How to pick, from crystals of space group Immm, a crystal with a chosen maximum zone-centre phonon frequency without LO shift

Using PET-OMat-S in UPET, we calculate the maximum zone-centre phonon frequency without LO shift of one candidate at a time, looking among 11 crystals of space group Immm for one that gives 389.91 cm⁻¹ within 20.00 cm⁻¹. Here is the mean nearest-neighbour distance for each candidate, as found in earlier calculations.

```
candidate  mean nearest-neighbour distance (Å)
Fe2WB4                                    1.94
CdPb2Se3                                  2.95
AlCoCu2                                   2.46
Li4AgCl5                                  2.56
Zr3HfO8                                   2.10
AlIn5Sb6                                  3.08
Li3NiC4                                   1.74
Sr3Ni2O5                                  2.14
InPS3                                     2.28
Ta3NbO8                                   2.03
CoNi4Si10                                 2.32
```

Earlier results for crystals of space group Immm show that those with a larger mean nearest-neighbour distance mostly have a lower maximum zone-centre phonon frequency without LO shift. We can use this to guide our choice. First up is Li4AgCl5, for which we obtain 336.26 cm⁻¹. Since the value falls short, we look for a smaller mean nearest-neighbour distance. AlCoCu2 has 2.46 Å, and its result is 334.07 cm⁻¹. The result for AlCoCu2 moved away from the target, against the rule of thumb. So the mean nearest-neighbour distance is not all that counts, and we go on with the search. We are below the target, so we go to CoNi4Si10, whose mean nearest-neighbour distance of 2.32 Å is smaller. This gives 394.01 cm⁻¹. After three runs, we have our answer: CoNi4Si10, with 394.01 cm⁻¹, meets the target of 389.91 cm⁻¹.